### Searching crystals that contain yttrium for a target maximum zone-centre phonon frequency without LO shift

The aim is to find, among 12 crystals that contain yttrium, one with a maximum zone-centre phonon frequency without LO shift of 669 cm⁻¹, to within 20 cm⁻¹. Candidates are calculated one after another with PET-MAD-S 1.6, using UPET 0.3.1. The table below collects the mean nearest-neighbour distance for every candidate, as found in earlier calculations.

```
candidate   structure  mean nearest-neighbour distance (Å)
YSn3       Cu3Au type                               3.3229
YSc2AlN4       I4/mmm                               2.1410
Y2AlAs3         P-6m2                               2.8261
LuYCuOs         F-43m                               2.9262
YCuS2           I-42d                               2.4115
YZrHCl            R3m                               2.4383
NaY2Zn8In        Pmm2                               2.6925
YSc2InN4         P4mm                               2.2309
Y3Ga2N5          C2/m                               2.1026
NaYCdN2         P-4m2                               2.4127
YTaC2            R-3m                               2.3216
Y2InN3          P-3m1                               2.4007
```

In previous results for crystals that contain yttrium, the maximum zone-centre phonon frequency without LO shift is mostly lower when the mean nearest-neighbour distance is larger. That trend guides which candidate to try.

1. The first candidate is YSc2InN4, with a maximum zone-centre phonon frequency without LO shift of 608 cm⁻¹.
2. Since the value lies below the target, we take YSc2AlN4, whose mean nearest-neighbour distance is smaller at 2.1410 Å. Its result is 549 cm⁻¹.
3. Against expectation, the result for YSc2AlN4 is further off. So more than the mean nearest-neighbour distance matters, and we keep searching. Since the value lies below the target, we take Y3Ga2N5, whose mean nearest-neighbour distance is smaller at 2.1026 Å. Its result is 655 cm⁻¹.

Since this lies within the tolerance, the search ends with this crystal.